At which pressure does the volume per atom of TiSn3Se2S6 (C2) come to 23.833 Å³, within 0.060 Å³? Calculations with PET-OMat-S in UPET are used to answer this. Calculations are available only at the following settings: 0, 0.5, 1 and 1.5 GPa.

The first run, at 1 GPa, gives 23.692 Å³. It is known that pressure lowers the volume per atom. As the value was too low, the search moved to 0.5 GPa, and the result was 23.992 Å³. The target of 23.833 Å³ falls between the results for 0.5 GPa and 1 GPa, which are neighbouring settings. Both results miss it by more than the tolerance. The nearest is 1 GPa, which gives 23.692 Å³. On a straight line between the two, the target corresponds to roughly 0.77 GPa.